Using VASP 6.6.1 with PBEsol, runs at several settings were made to find the biaxial strain in the (001) plane at which the mean nearest-neighbour distance of TiSnPb2O6 (Pmm2) is 2.0551 Å, within 0.0008 Å. Only the settings -1.5, -0.75, 0, +0.75 and +1.5 % were available for the runs.

The search begins at -1.5 %, where the result is 2.0393 Å. Physics gives a clear hint here: stretching a crystal usually moves its atoms apart. With the value too low, the next setting to try was -0.75 %, and it produced 2.0441 Å.

A linear estimate from the last two runs puts the target near +0.97 %, so I chose the nearest available setting, +0.75 %, where the result is 2.0517 Å. A straight line through the last two runs reaches the target at about +1.42 %, so the next run was made at the nearest available setting, +1.5 %, which gives 2.0549 Å. That is within the tolerance, so this run concluded the search.